We have 12 crystals that contain tin. We want one with a minimum direct gap of 1.19 eV, give or take 0.10 eV. Each candidate is calculated in turn, using LDA in SIESTA. Each candidate's mean atomic mass is known in advance. The table gives it:

```
candidate              mean atomic mass (u)
SrSnO3 (Imma)                         50.87
SnS2 (I-42d)                          60.94
LiSnN (P6_3mc)                        46.55
MgSnO2 (I4mm)                         43.75
Sr2ZrSnO6 (I4/m)                      48.12
Cd2SnO4 (Pbam)                        58.22
SnPb4Te4Se (R3m)                     153.69
ZrSnSe2S2 (P3m1)                      72.00
ZrSnO4 (P-3m1)                        45.66
Sr2ZrSnO6 (C2/m)                      48.12
SnSb2O6 (R3)                          50.91
TiNiSn (half-Heusler)                 75.09
```

Among crystals that contain tin, a higher mean atomic mass mostly goes with a smaller minimum direct gap. This guides our choice.

The first candidate is SnS2. Its minimum direct gap comes out at 1.36 eV. Above the target, so the next candidate should have a higher mean atomic mass. ZrSnSe2S2, at 72.00 u, gives 1.15 eV. We have found the crystal we were looking for. The search is over.